Using VASP at the PBE+D3(BJ) level, I search for the biaxial strain in the (0001) plane that brings the volume per atom of Zn2NCl (P3m1) to 16.870 Å³, with a tolerance of 0.040 Å³. Only the settings 0, +1, +2 and +3 % could be computed, so the answer has to be chosen from among them.

The initial run at 0 % gives a value of 16.604 Å³. At this point my result was too low. It is known that stretching a crystal usually gives it more volume, so the next setting I chose was +1 %, and it yielded 16.853 Å³. The result agrees with 16.870 Å³ within the tolerance, which concluded the search. In total I made two runs.